The goal is a mean nearest-neighbour distance of 2.222 Å for CuGePS (R3m), with a tolerance of 0.002 Å, and the setting we vary is the share of Cu replaced by Ag. Each run is a PBEsol calculation in the unnamed code. The set of possible runs is limited to 0, 25, 50, 75 and 100 %.

The first run, at 50 %, gives 2.255 Å. That's over the target, and a single run doesn't show the direction. So we try 100 %, and that gives 2.269 Å. We moved away from the target, so the next run is on the other side, at 25 %, giving 2.241 Å. The last step helped but didn't get us there, so we push on to 0 %, which gives 2.222 Å. That meets the target of 2.222 Å within the tolerance. The search took four runs in total.